# Identifying a crystal with the target elastic constant C44 among crystals of space group P3m1 that contain nitrogen

To find an elastic constant C44 of 114 GPa within 5 GPa among 9 crystals of space group P3m1 that contain nitrogen, candidates are calculated one at a time with PET-OMat-S in UPET 0.3.1.

Values of formation energy for all candidates, taken from earlier calculations, are as follows.

| candidate | formation energy (eV/atom) |
|---|---|
| TiCrMoN3 | -0.7997 |
| In4B4As3PN4 | -0.0890 |
| TiTaCrN3 | -1.0525 |
| Co2NCl | -0.0154 |
| Fe2NCl | -0.1833 |
| Ga3As2N | -0.1092 |
| ZrTaNbN3 | -1.2295 |
| Zr2HfCN2 | -1.5666 |
| Ta2NbCN2 | -0.9200 |

Previous results for crystals of space group P3m1 that contain nitrogen link a higher formation energy mostly to a lower elastic constant C44, and the choice is based on this.

First, Zr2HfCN2 is calculated, giving 158 GPa. A higher formation energy should lower the result, so ZrTaNbN3 (-1.2295 eV/atom) is calculated next, giving 160 GPa. The result for ZrTaNbN3 moved away from the target, against the rule of thumb, so the formation energy is not all that counts. The search continues. Since the result is too high, we turn to a higher formation energy and take TiCrMoN3 (-0.7997 eV/atom). It gives 113 GPa. It is thus the crystal sought, identified after three runs.